For 8 crystals that contain tellurium, the question is which one has a minimum direct gap of 0.29 eV, give or take 0.04 eV. The minimum direct gap of each candidate is calculated in turn with vdW-DF-C09 in SIESTA 5.4.2. For the crystal structures, a prior relaxation with PBE+D3(BJ) was used. Known values of mean atomic mass for all candidates are listed here.

```
candidate      structure  mean atomic mass (u)
Mo2TeSe3            P3m1                 92.74
MoTeSe            P6_3mc                100.84
ScGaTeSe2            R3m                 80.04
Bi2Te3              R-3m                160.15
ScBiSb2Te3Se3         Pm                111.72
Ga8TeSe7            P3m1                 77.39
Sb4Te3S3              Cm                 96.60
Bi2Sb2Te3Se3          Cm                128.12
```

For crystals that contain tellurium, earlier results suggest that the minimum direct gap is mostly smaller where the mean atomic mass is higher. Candidates are chosen with this in mind.

1. For Sb4Te3S3, the first candidate, the result is 0.58 eV.
2. Too high. The search turns to ScBiSb2Te3Se3, whose mean atomic mass of 111.72 u is higher, and finds 0.83 eV.
3. This does not fit the rule of thumb: the result for ScBiSb2Te3Se3 is further from the target, showing that mean atomic mass alone does not settle it. The search continues. With the result too high, Bi2Te3 follows, having a higher mean atomic mass of 160.15 u. It gives 0.27 eV.

With this result, the search has found its crystal.